## Finding a target transverse speed of sound among crystals that contain arsenic

The goal is a crystal with a transverse speed of sound of 3.715 km/s. A deviation of up to 0.050 km/s is accepted. There are 12 crystals that contain arsenic to choose from. We calculate them one by one with PET-OMat-S in UPET. Each candidate is listed below with its known mean atomic mass.

| candidate | mean atomic mass (u) |
|---|---|
| V4MoAs4C (P3m1) | 61.1 |
| Hf2Ni8AsP3 (Amm2) | 71.0 |
| VMnAs2 (P-3m1) | 63.9 |
| Al3GaIn4As8 (I-4m2) | 75.6 |
| Al3GaSb3As (Amm2) | 73.9 |
| Al3Ga3AsP5 (P1) | 43.3 |
| In5SbAs4 (I-4m2) | 99.6 |
| ZnSiAsP (Cc) | 49.8 |
| AlIn4As4P (Imm2) | 81.7 |
| Al4CdAs4S (R3m) | 55.2 |
| AlGaIn2SbAs3 (Pmm2) | 84.1 |
| AlIn5As4P2 (Pmm2) | 80.2 |

Earlier work on crystals that contain arsenic shows a trend. A higher mean atomic mass mostly comes with a lower transverse speed of sound. The next candidate is chosen with this in mind.

First comes ZnSiAsP. Its result is 3.486 km/s.

This lies below the target. We therefore try Al3Ga3AsP5, whose mean atomic mass is lower, at 43.3 u. Its result is 3.726 km/s.

This crystal meets the target of 3.715 km/s. No more candidates need testing.